Which of 11 crystals of space group Cmm2 has a maximum zone-centre phonon frequency without LO shift of 220 cm⁻¹, within 20 cm⁻¹? We calculated the maximum zone-centre phonon frequency without LO shift one candidate at a time with PET-OMat-S in UPET.

The mean atomic mass, already known for every candidate, is listed below.

| candidate | mean atomic mass (u) |
|---|---|
| Cr5W3 | 101.4 |
| ZrTi2VO8 | 30.5 |
| Mg3Zn3Cd2S8 | 46.9 |
| Mg3Zn3Cd2Se8 | 70.4 |
| Ta5W3 | 182.0 |
| TiTaNbMo3 | 101.6 |
| Si3Ge2SnC2 | 46.5 |
| TiTaW2 | 149.1 |
| Mg3Zn3Cd2Te8 | 94.7 |
| Ta2MoO8 | 53.3 |
| VFe7B4 | 40.4 |

For crystals of space group Cmm2, earlier results show a lower maximum zone-centre phonon frequency without LO shift mostly where the mean atomic mass is higher, so this trend guides the search.

The search began with ZrTi2VO8, with a result of 763 cm⁻¹. Too high, so a higher mean atomic mass was needed next. TiTaW2, with a mean atomic mass of 149.1 u, yields 203 cm⁻¹. This is within the tolerance, so the crystal sought has been found after two runs.